The aim is to find, among 10 crystals of space group C222_1, a crystal whose band gap is 2.099 eV, to within 0.300 eV. Candidates are calculated one after the other using r2SCAN in the unnamed plane-wave code.

Here are the candidates together with their volume per atom, as found in earlier calculations.

```
candidate    volume per atom (Å³)
GeSe2                       30.81
SiSe2                       28.74
SiO2                        14.88
CO2                          7.83
NaLiIn2Se4                  29.68
AlGaInSb2P                  27.76
Mg2CdHg2Te5                 34.74
SiS2                        24.02
AlGa2AsN2                   14.28
SiCO4                       10.05
```

Earlier results for crystals of space group C222_1 show that those with a larger volume per atom mostly have a smaller band gap, which helps guide the choice.

Starting with SiO2, the calculation gives 6.330 eV. That is above the target. Next comes NaLiIn2Se4, with a larger volume per atom of 29.68 Å³, and it gives 1.971 eV. That is close enough to 2.099 eV, which makes this the crystal the search was after.